One at a time, candidates from 11 crystals of three elements are calculated with r2SCAN in the unnamed code until one shows a basal-plane phonon-limited resistivity at 300 K of 9.05 μΩ cm, within 0.80 μΩ cm. Previous calculations provide the Drude plasma energy for all candidates.

| candidate | structure | Drude plasma energy (eV) |
|---|---|---|
| AlCu2Ag | P4mm | 8.22 |
| AlNiCu2 | P4/mmm | 6.53 |
| Al2NiRh | P4/mmm | 5.42 |
| SrNiGe3 | I4mm | 4.80 |
| NbVC2 | P-6m2 | 5.37 |
| TaW2Mo3 | P4/mmm | 7.00 |
| Hf2InC | R-3m | 4.28 |
| NbCo2Rh | P4/mmm | 4.81 |
| Al2SbP | R-3m | 6.41 |
| ZrCu2Si2 | I4/mmm | 2.95 |
| HfCu2Si2 | I4/mmm | 3.21 |

Since earlier results for crystals of three elements mostly pair a higher Drude plasma energy with a lower basal-plane phonon-limited resistivity at 300 K, the candidates are chosen accordingly.

The search starts with AlCu2Ag, which gives 5.22 μΩ cm.

This is too low, so a crystal with a lower Drude plasma energy comes next: TaW2Mo3, with a Drude plasma energy of 7.00 eV. It gives 4.76 μΩ cm.

Contrary to the rule of thumb, the result for TaW2Mo3 moved away from the target. The Drude plasma energy does not settle the matter, so further candidates follow. Since the value is too low, AlNiCu2 is chosen next for its lower Drude plasma energy of 6.53 eV. It yields 6.21 μΩ cm.

A linear estimate from the last two results places the target near a Drude plasma energy of 5.61 eV. The closest remaining candidate is Al2NiRh, at 5.42 eV, which yields 8.74 μΩ cm.

With this result the search is complete after four runs, and this crystal is the one sought.